# Matching a wanted density of states near the Fermi level in TaVN2 (P-6m2) by changing the thickness of a film with (11-20) faces

At what thickness of a film with (11-20) faces does TaVN2 (P-6m2) reach a density of states near the Fermi level of 0.644 states/eV per atom, to within 0.010 states/eV per atom? I run PBE calculations in Quantum ESPRESSO 7.5 to answer that. I can run the calculations at 4.3, 5.7, 7.2 and 8.6 Å and at no other settings.

The first run, at 4.3 Å, gives 1.027 states/eV per atom. The first run was made at an extreme of the available settings, and the value obtained was too high. Only the settings on one side therefore remain, and 7.2 Å is taken next. It gives 0.683 states/eV per atom.

The last step goes the right way but not far enough, so I move on to 8.6 Å. It gives 0.651 states/eV per atom. That result is close enough to 0.644 states/eV per atom, and the search ends after three runs.